Searching crystals that contain cobalt for a given density

The density is to be 4.5 g/cm³, within 0.3 g/cm³, for one of 11 crystals that contain cobalt. Candidates are calculated singly with PET-OMat-S, using UPET 0.3.1.

Known values of mean atomic mass for the candidates:

<table>
<tr><th>candidate</th><th>mean atomic mass (u)</th></tr>
<tr><td>MnCoNiPt (Pmm2)</td><td>91.9</td></tr>
<tr><td>AlCoNi (Cm)</td><td>48.2</td></tr>
<tr><td>TiCoCu2Se4 (I-42m)</td><td>68.7</td></tr>
<tr><td>Nb3Co6NiW3 (Cm)</td><td>95.6</td></tr>
<tr><td>Ti2Nb2CoRu3 (Fmmm)</td><td>80.5</td></tr>
<tr><td>Li2FeCoO4 (P2/m)</td><td>24.1</td></tr>
<tr><td>Co4NiCu5 (Cm)</td><td>61.2</td></tr>
<tr><td>TiCo3C (Pm-3m)</td><td>47.3</td></tr>
<tr><td>Co5Pt3Si8 (Cm)</td><td>69.0</td></tr>
<tr><td>Al4CoRu (R-3m)</td><td>44.7</td></tr>
<tr><td>SrCaCo2O4 (P4/mmm)</td><td>38.7</td></tr>
</table>

In earlier results for crystals that contain cobalt, the mean atomic mass and density mostly rise together, a higher mean atomic mass going with a higher density. This shapes the choice. The first candidate is AlCoNi. Its density comes out at 6.9 g/cm³. Above target, so the next candidate has a lower mean atomic mass. This is Li2FeCoO4, at 24.1 u, giving 4.8 g/cm³. That is close enough to the target, so this crystal is the answer.